This problem asks for the pressure that brings the change in volume per atom of Ba2TiSnO6 (Fm-3m) to −1.2 %, within 0.2 %. Each run is a PBEsol calculation in VASP 6.6.1. The settings for which runs can be made are limited to 2, 4, 6 and 8 GPa. Values between or beyond these cannot be calculated.

The first run, at 6 GPa, gives −3.3 %. This is below the target. To learn which way to go, a second run is made at 8 GPa, which gives −4.3 %. A linear estimate from the last two results places the target at about 1.8 GPa. The closest setting available, 2 GPa, gives −1.2 %. This result is acceptable within the tolerance, which ends the search.

A complete list of the runs, given in the order in which they were performed, is provided in the table below.

\begin{tabular}{lr}
\hline
pressure (GPa) & change in volume (\%) \\
\hline
6 & -3.3 \\
8 & -4.3 \\
2 & -1.2 \\
\hline
\end{tabular}